To find out which biaxial strain in the (0001) plane gives SiC (P3m1) a density of 3.23 g/cm³, within 0.01 g/cm³, we carry out a series of PBEsol calculations in the unnamed code. Calculations are available only at the following settings: -0.5, 0, +0.5 and +1 %.

Starting at +0.5 %, the result is 3.19 g/cm³. With the result too low, we can rely on a simple physical fact: stretching a crystal usually lowers its density. The setting that this suggests next is 0 %, and it gives 3.22 g/cm³. That is close enough to the target of 3.23 g/cm³, and the search stops.